**Search over strain along [110] under uniaxial stress for a set volume per atom in GdZn2 (cubic Laves)**

Runs with PET-OMat-S in UPET are used to pin down the strain along [110] under uniaxial stress at which the volume per atom of GdZn2 (cubic Laves) equals 19.799 Å³, to within 0.010 Å³. Runs can only be done at -1, 0, +1 and +2 %. Nothing in between is available.

A first calculation at 0 % comes out at 19.627 Å³. Current result too low. Physically, stretching a crystal usually gives it more volume. That points towards +2 %, which returns 19.804 Å³. That is near enough to 19.799 Å³. Search finished after two runs.